### Screening crystals that contain ruthenium by degree of spin polarisation near the Fermi level

Which of 12 crystals that contain ruthenium has a degree of spin polarisation near the Fermi level of 29.14 %, to within 4.00 %? The degree of spin polarisation near the Fermi level is calculated for one candidate at a time, with rSCAN in VASP 6.6.1. Structural relaxation was done beforehand, with PBEsol.

The table below lists the mean atomic mass of each candidate, which is already known.

| candidate | mean atomic mass (u) |
|---|---|
| La2ScRuO6 (Fm-3m) | 52 |
| ScRuBi2O6 (R3) | 66 |
| CoIr3Ru2 (Amm2) | 140 |
| Co3Ru (R-3m) | 69 |
| Co4NiRu3 (Amm2) | 75 |
| La2AlRuO6 (P4/mmm) | 50 |
| Zr2VRu3Si3 (Amm2) | 69 |
| Sr2ZrRuO6 (P4/mmm) | 46 |
| Co2RhRu (P3m1) | 80 |
| BaSrRu2O6 (Fm-3m) | 52 |
| CoRu3 (Pmm2) | 91 |
| Co2NiRu (Cm) | 69 |

To guide the choice, we rely on earlier results for crystals that contain ruthenium: where the mean atomic mass is higher, the degree of spin polarisation near the Fermi level is mostly lower.

The first candidate is BaSrRu2O6, whose degree of spin polarisation near the Fermi level comes out at 54.68 %.

Too high. A higher mean atomic mass should help, so Co3Ru is next, with a mean atomic mass of 69 u. It gives 30.57 %.

This time the target is met: Co3Ru gives 30.57 %. In total, two runs were needed.